Goal: find the thickness of a film with (11-20) faces at which the minimum direct gap of LiAlO2 (R-3m) reaches 3.700 eV, within 0.006 eV. Calculations with PBE+D3(BJ) in SIESTA 5.4.2. These calculations start from structures relaxed with PBEsol. Runs are possible only at 5.6, 8.4, 11.2 and 14 Å.

At 5.6 Å the result is 3.551 eV.

Starting at an end of the range gave a value that was too low. That leaves settings on one side only. The next run uses 8.4 Å and gives 3.625 eV.

The step went the right way but too little. At 11.2 Å the result is 3.682 eV.

Continuing past the last setting, 14 Å gives 3.697 eV.

That meets the target of 3.700 eV within tolerance. Search closed after four runs.